The target is a band gap of 1.481 eV for W2TeSe3 (single layer), with a tolerance of 0.006 eV. The strain along the line at right angles to a shortest lattice vector under uniaxial stress is varied, and each setting is calculated with r2SCAN in GPAW. Before these calculations, the structures had been relaxed with PBE. Only the values 0, +0.75, +1.5 and +2.25 % can be sampled in the calculations.

The starting point is 0 %. It gives 1.521 eV.

Run one used the outermost setting, and the value came out too high. The remaining settings are all on one side. The search moved to +1.5 %. This run gave 1.445 eV.

From a straight line through the last two points, the target lies at about +0.79 %. The run at +0.75 % gives 1.485 eV.

This result lies close enough to the target of 1.481 eV. The search stops after three runs.